Take 11 crystals of 5 elements. We're looking for a bulk modulus of 78 GPa, to within 2 GPa. We compute one candidate at a time, with r2SCAN in the unnamed code.

We already know the formation energy of each candidate from earlier calculations. Here they are.

```
candidate,structure,formation energy (eV/atom)
Li2In4Bi2Se3S,C2,-0.666
ZnGa2CdCu2S6,P1,-0.762
AlGaIn2AsP3,Cm,-0.475
Na2LiLu3Rh3Sb3,Imm2,-0.728
Ga4Cu2P2Se3S,C2,-0.572
BaSr2MgGe2O8,P-3m1,-2.709
CdAg2PbTeS3,Cm,-0.304
MgAg2SnTe3S,Cc,-0.443
BaSrZrTiO6,F-43m,-3.498
AlGa2Cd3Bi3Te3,Cm,-0.272
Al2B4Sb2As3P,Cm,-0.009
```

Here is a useful trend. Among crystals of 5 elements, when the formation energy is higher, the bulk modulus is mostly lower. Earlier results show this. We follow it.

Start with Li2In4Bi2Se3S. It comes out at 34 GPa. Below target. Next is BaSr2MgGe2O8, whose formation energy is lower, at -2.709 eV/atom. We get 101 GPa. The value is too high, so we move to a higher formation energy. We take ZnGa2CdCu2S6 (-0.762 eV/atom) and get 77 GPa. That is within the tolerance of the target. So we have found it, after three runs.